At what biaxial strain in the (0001) plane does the density of ZrHf (WC type) reach 10.05 g/cm³, within 0.02 g/cm³? We answer this with PBEsol calculations in VASP 6.6.1. We can carry out calculations at 0, +1, +2 and +3 %, and at no other settings.

Starting at +2 %, we obtain 9.93 g/cm³. So far the result is too low, and stretching a crystal usually lowers its density. That points to 0 %, which gives 10.18 g/cm³. Linearly, the target should lie near +1.0 %. The closest setting available is +1 %, and it gives 10.05 g/cm³. That falls within the tolerance, which ends the search after three runs.